# Finding the pressure that gives NaYS2 (R-3m) the wanted density

At which pressure does the density of NaYS2 (R-3m) reach 3.511 g/cm³, within 0.006 g/cm³? We answer this with LDA calculations in GPAW 26.7.0. The workflow accepts only 0, 0.5, 1 and 2 GPa as settings, so the answer has to come from this list.

The first run, at 0 GPa, gives 3.446 g/cm³.

So far the result is too low. We know that pressure raises the density, so the next run uses 1 GPa and gives 3.509 g/cm³. That is within the tolerance, so no further runs are needed.